### Share of B replaced by Al as a means of setting the lattice parameter a of BN (zinc blende)

At which share of B replaced by Al does the lattice parameter a of BN (zinc blende) come to 4.3952 Å, to within 0.0400 Å? Calculations with MACE-MPA-0 in MACE are used to answer this. Calculations are available only at the following settings: 0, 25, 50, 75 and 100 %.

A first calculation at 0 % returns 3.6352 Å. At the extreme setting used first, the value was too low. This leaves only the settings on one side to be tried. The run at 50 % gives 4.0244 Å.

A straight line through the last two runs reaches the target at about 98 %. The nearest available setting is 100 %, which gives 4.4085 Å. This is close enough to the target of 4.3952 Å to satisfy the tolerance. The search therefore ends, having required three runs.